# Looking through crystals of space group R-3m that contain chlorine for a set value of elastic constant C13

We have 13 crystals of space group R-3m that contain chlorine and want the one whose elastic constant C13 is 46 GPa, give or take 1 GPa. Using PET-OMAD-S in UPET, we compute the elastic constant C13 candidate by candidate.

Here is the formation energy for each candidate, taken from earlier calculations.

| candidate | formation energy (eV/atom) |
|---|---|
| Sr2NCl | -1.534 |
| Ca2AsCl | -1.690 |
| Al2PCl | -0.347 |
| Li4AgCl5 | -1.574 |
| Na4TlBrCl4 | -1.615 |
| Ba2AsCl | -1.701 |
| Sr2BN2Cl | -1.549 |
| Ba2NCl | -1.394 |
| Pb2NCl | -0.112 |
| Ba2SbCl | -1.612 |
| K5Br2Cl3 | -1.925 |
| Ba2PCl | -1.675 |
| K4PCl | -0.748 |

The choice is guided by earlier results for crystals of space group R-3m that contain chlorine, in which those with a higher formation energy mostly have a higher elastic constant C13. Starting with Ba2NCl, we get 28 GPa. Too low, so we move to a higher formation energy and try Al2PCl (-0.347 eV/atom), which gives 37 GPa. The value is too low. Going to a higher formation energy, the next candidate is Pb2NCl at -0.112 eV/atom, giving 46 GPa. That is within the tolerance, so the search is over.